We want to find the pressure at which SrTi2PbO6 (I-42m) has a lattice parameter c of 7.6868 Å, give or take 0.0080 Å. To get there, we run PBEsol in GPAW. The runs are limited to 0, 4, 8, 12 and 16 GPa, with nothing in between.

The first run, at 4 GPa, gives 7.8041 Å. So far the result is too high. The physics helps here: pressure usually shortens the lattice parameters. Following that, we pick 8 GPa, which comes out at 7.7621 Å. From a straight line through the last two runs, the target should be around 15.2 GPa. We run at 16 GPa, the nearest available setting, and get 7.6912 Å. This is close enough to 7.6868 Å, within the tolerance, so the search is done after three runs.